## Search among crystals of four elements for a given minimum direct gap

I want to find which of the 11 crystals of four elements reaches a minimum direct gap of 3.580 eV, within 0.100 eV. To answer this I calculate one candidate at a time with PBEsol in GPAW. Before these calculations, all structures had been relaxed with r2SCAN. The table below gives the known mean atomic mass of each candidate.

| candidate | mean atomic mass (u) |
|---|---|
| Sr3ZrTi2O9 (Cmmm) | 40 |
| GaBSbAs (R3m) | 69 |
| Mg3Zn2CdO6 (Pm) | 34 |
| HgPb2B2O6 (R-3m) | 67 |
| KAlMo2O8 (P-3m1) | 32 |
| Mg3CdTe2S2 (Cmm2) | 63 |
| ZnCu2SiTe4 (I-42m) | 91 |
| YSc2InO6 (R3) | 39 |
| ZnCdSeS (Pmm2) | 72 |
| ZrSnPb2O6 (Fm-3m) | 72 |
| Ti2SnPb3O9 (Pm) | 65 |

Earlier results for crystals of four elements show that those with a higher mean atomic mass mostly have a smaller minimum direct gap. This relation guides the choice among the candidates. For ZrSnPb2O6, the first candidate, I get 2.449 eV. Below the target, so next comes Mg3CdTe2S2, whose mean atomic mass is lower at 63 u. It gives 1.333 eV. With Mg3CdTe2S2 the result moved away from the target. So mean atomic mass alone does not settle it, and I continue. Since the result is below the target, I picked a crystal with a lower mean atomic mass: KAlMo2O8, at 32 u. It gives 3.633 eV. This crystal meets the criterion, so I stopped after three runs.